Runs with PBE in GPAW are used to locate the share of Zn replaced by Mg at which the density of ZnO (rock salt) equals 4.338 g/cm³, within 0.200 g/cm³. Settings that can be run are limited to 0, 25, 50, 75 and 100 %.

At 100 % the first run gives 3.479 g/cm³. The starting setting was the end of the available range, and its value was too low. The search can move in one direction only. Next: 50 %, giving 5.108 g/cm³. A straight line through the last two runs reaches the target at about 74 %. Nearest available setting 75 %: 4.303 g/cm³. The target was 4.338 g/cm³, and this result is within tolerance. Done.